The aim is the pressure at which Si3P4 (P6_3/m) has a change in volume per atom of -1.35 %, to within 0.20 %. Calculations use PBE in VASP. The available settings are 1, 2, 3 and 4 GPa. No other setting can be run.

Starting at 2 GPa, the result is -2.48 %.

That lies below the target. To find the direction, a second run is made at 1 GPa, and it gives -1.28 %.

This is within the tolerance. The search is complete after two runs.